The question is at which share of Sn replaced by Pb the density of Sn3O4 (P2_1/c) reaches 8.0 g/cm³, within 0.1 g/cm³. Calculations with r2SCAN+rVV10 in VASP 6.6.1 answer it. Calculations are available only at 0, 16.7, 66.7, 83.3 and 100 %, so the answer must be chosen from these settings.

The search begins at 16.7 % with a value of 6.6 g/cm³.

The result lies below the target, but one run cannot tell which way the setting should move. A run at 66.7 % gives 8.0 g/cm³.

The target of 8.0 g/cm³ is thereby reached within the tolerance, after two runs in total.